The task is to find the share of Ni replaced by Cu at which Ni (fcc) has a lattice parameter a of 3.58 Å, within 0.01 Å. The runs use CHGNet 0.3.0 in the chgnet package. Runs can be made only at 0, 25, 50, 75 and 100 %. Settings in between cannot be run.

A first calculation at 0 % yields 3.50 Å. A value that is too low at an end setting leaves one direction open. The search takes that direction. 25 % gives 3.53 Å. The last two runs define a straight line. It hits the target near 67 %. The run at 75 %, the nearest setting, gives 3.58 Å. The result is close enough to the target 3.58 Å. No further run is needed.